Adjusting biaxial strain in the (001) plane to reach a chosen mean nearest-neighbour distance in GaAs (zinc blende)

I wanted to find the biaxial strain in the (001) plane at which the mean nearest-neighbour distance of GaAs (zinc blende) reaches 2.431 Å, within 0.001 Å, using Tersoff calculations in LAMMPS. In this setup, runs are possible only at -2.4, -1.6, -0.8 and 0 %.

At 0 %, the first result was 2.448 Å. The value so far is too high. Since stretching a crystal usually moves its atoms apart, I moved to -1.6 %, which gave 2.432 Å. The result lies within the tolerance of the target, so no further runs are needed.